Searching over biaxial strain in the (100) plane for a target density in NbAlB4 (Pmmm)

Using PBE in Quantum ESPRESSO, I searched for the biaxial strain in the (100) plane that brings the density of NbAlB4 (Pmmm) to 4.99 g/cm³, within 0.02 g/cm³. The available settings are -1.2, 0, +1.2 and +2.4 %. No runs are possible between or beyond these values.

I began with a run at 0 % and got 5.09 g/cm³. The value so far is too high. Since stretching a crystal usually lowers its density, I moved to +2.4 %, which gave 4.89 g/cm³. Following a straight line through the last two runs leads to about +1.2 %. The nearest available setting, +1.2 %, gave 4.99 g/cm³. Since this lies within the tolerance, no further runs were needed. The search took three runs in total.